## Matching a set minimum direct gap within crystals that contain zinc

One candidate at a time, calculations with LDA in SIESTA determine the minimum direct gap until one of 12 crystals that contain zinc gives 0.76 eV within 0.10 eV. For each candidate, the volume per atom is already known from earlier calculations:

| candidate | volume per atom (Å³) |
|---|---|
| MgZn2CdO4 (P3m1) | 12.5 |
| Li2ZnGeSe2S2 (Fmm2) | 20.5 |
| ZnAg2GeS4 (I-4) | 20.6 |
| Mg3ZnO4 (P-6m2) | 10.8 |
| ZnCd2Hg2Te5 (Imm2) | 32.3 |
| Zn7SeS6 (Imm2) | 19.0 |
| ZnCd2F6 (P-3m1) | 11.6 |
| MgZnSn4O10 (Amm2) | 13.1 |
| Zn5Te4Se (R3m) | 25.9 |
| SrZn2P2 (P-3m1) | 19.4 |
| Zn5HgS6 (Pm) | 19.9 |
| ZnBeTeSe (Pmm2) | 21.4 |

Among crystals that contain zinc, a larger volume per atom mostly goes with a smaller minimum direct gap, according to earlier results. The search uses this to choose candidates.

The first candidate is Zn5HgS6. Its minimum direct gap is 1.48 eV. Since the value lies above the target, the search picks Zn5Te4Se, whose volume per atom of 25.9 Å³ is larger. It gives 0.82 eV. The crystal therefore fits the target, which ends the search.